Which of 10 crystals that contain aluminium has an effective hole mass of 2.3 mₑ, within 0.1 mₑ? The effective hole mass is calculated with mBJ in VASP 6.6.1, one candidate at a time. Structures used here were relaxed beforehand with PBE.

Known values of the minimum direct gap, from earlier calculations, for each candidate:

| candidate | minimum direct gap (eV) |
|---|---|
| Al5Sb2As2P (Cm) | 1.5 |
| Y2ScAlO6 (P4/mmm) | 3.5 |
| YAlN2 (P3m1) | 3.6 |
| AlGa2AsP2 (P3m1) | 2.2 |
| LuTa2AlO8 (P2) | 5.1 |
| AlSb (zinc blende) | 2.0 |
| Al6GaBAs8 (P-42m) | 1.8 |
| LuAl2BiO6 (R3) | 4.0 |
| Na2AlInSi4O12 (C2) | 6.5 |
| Al2GaInN4 (Pm) | 2.6 |

The choice is guided by earlier results for crystals that contain aluminium: where the minimum direct gap is larger, the effective hole mass is mostly larger too.

Starting with AlGa2AsP2 gives 0.3 mₑ.

Too low. Turning to a larger minimum direct gap, the next candidate is LuTa2AlO8 (5.1 eV), which gives 2.3 mₑ.

That matches the target of 2.3 mₑ, so this is the crystal the search was looking for. Total: two runs.